The goal is to find, among 11 crystals that contain titanium, a crystal whose formation energy is -0.8471 eV/atom to within 0.0800 eV/atom. The formation energy was computed with PBEsol in Quantum ESPRESSO 7.5, candidate by candidate.

Earlier calculations give the following mean nearest-neighbour distance for the candidates:

```
candidate  structure  mean nearest-neighbour distance (Å)
TiNiSi2       P4/mmm                                2.572
TiNbV2S8          Pm                                2.280
TiHg          P4/nmm                                2.827
TiVO4          I-4m2                                1.909
Ti2MoSi6        C222                                2.532
TiCo2       P6_3/mmc                                2.431
Ti3N2O3       Cmc2_1                                1.920
HfTiRu2N2         Pm                                2.061
ZrTi2VS8        P2/m                                2.379
TiCd2SnO6         R3                                2.021
TiNb2CN2       P-6m2                                2.187
```

Among crystals that contain titanium, the earlier data show mean nearest-neighbour distance and formation energy mostly rising together: a larger mean nearest-neighbour distance usually means a higher formation energy. The choice of candidates follows that.

First up: TiNiSi2, with a formation energy of -0.5942 eV/atom. Too high. Moving to a smaller mean nearest-neighbour distance, the next candidate is Ti2MoSi6 (2.532 Å), which gives -0.6559 eV/atom. That's too high, so next is a crystal with a smaller mean nearest-neighbour distance: TiCo2, at 2.431 Å. It gives -0.3248 eV/atom. TiCo2 went in the opposite direction to what the mean nearest-neighbour distance suggested, so the mean nearest-neighbour distance is only a rough guide. Since the result is above the target, I picked a crystal with a smaller mean nearest-neighbour distance, TiNbV2S8 with 2.280 Å, and got -0.8954 eV/atom. It's within the tolerance, so this is the one. Total: four runs.